Calculations with PET-OMat-S in UPET 0.3.1 were used to determine at which share of Pb replaced by Sn the volume per atom of LaPb3 (Cu3Au type) comes to 29.9 Å³, within 0.2 Å³. Runs are available at 0, 33.3, 66.7 and 100 % and at no other settings, which means the setting in question can only be one of these.

At 100 %, the first value obtained is 27.9 Å³. The first run sat at one end of the available settings, and its value came out too low. That left settings on one side only, so the search moved to 33.3 %, which gave 29.9 Å³. This lies within the tolerance, so the search ends here after two runs.